This section finds the biaxial strain in the (001) plane that gives Pt2Te2SeS (Pm) a volume per atom of 22.154 Å³. The tolerance is 0.060 Å³. rev-vdW-DF2 calculations in VASP 6.6.1 are used. Only the settings -2, -1, 0, +1 and +2 % can be used.

First run: 0 %, giving 21.840 Å³.
The value so far is too low. Since stretching a crystal usually gives it more volume, the next setting is +2 %. It gives 22.397 Å³.
From a straight line through the last two points, the target lies at about +1.1 %. The run at +1 % gives 22.116 Å³.
The result meets the target of 22.154 Å³ within the tolerance. The search ends after three runs.

The table below lists all runs in the order they were made.

```
strain (%)	volume per atom (Å³)
0	21.840
2	22.397
1	22.116
```